At which pressure does the density of ZrRu (CsCl type) reach 9.707 g/cm³, within 0.040 g/cm³? Answered by PBEsol calculations in VASP 6.6.1. The settings are limited to 0, 5, 10 and 20 GPa.

The first setting, 0 GPa, gives 9.456 g/cm³. Because pressure raises the density and the current value is too low, 10 GPa is tried next. It gives 9.898 g/cm³. A straight line through the last two runs reaches the target near 5.7 GPa. The nearest available setting is 5 GPa, which gives 9.683 g/cm³. This is within tolerance, and the search ends after three runs.